How we set the work function of ZrSi (Pnma) by changing the thickness of a film with (100) faces

What we set out to find was the thickness of a film with (100) faces that brought the work function of ZrSi (Pnma) to 2.63 eV within 0.02 eV, using PBE calculations in VASP. Only the settings 3.5, 7, 10.5 and 14 Å are admissible for the calculations.

Our first try was at 10.5 Å, which came out at 2.68 eV. The value was above the target, but a single point did not show the direction, so we tried 7 Å next and got 2.73 eV. We had gone in the wrong direction, so we turned around and ran at 14 Å, which gave 2.63 eV. That landed within the tolerance, which ended the search.